Calculations with PET-OMAD-S, run in UPET, are used to find the pressure that brings the density of Mo3Sb2 (R-3m) to 9.75 g/cm³, allowing 0.04 g/cm³ either way. The choice is limited, as the calculations can be carried out only at 0, 3, 6 and 9 GPa.

We begin at 0 GPa, which yields 9.28 g/cm³. Because pressure raises the density, a value that is too low points towards 3 GPa. Running that setting yields 9.46 g/cm³. Drawing a straight line through the two most recent results puts the target near 7.8 GPa. We run at 9 GPa, the closest setting on offer, and get 9.86 g/cm³. On a straight line through the last two points, the target falls at about 7.4 GPa. The closest setting we can use is 6 GPa, and it yields 9.66 g/cm³. No setting meets the target of 9.75 g/cm³. It lies between the values for the adjacent settings 6 GPa and 9 GPa, and both fall outside the tolerance. 6 GPa comes closest, with 9.66 g/cm³. A simple linear interpolation puts the crossing point at around 7.4 GPa.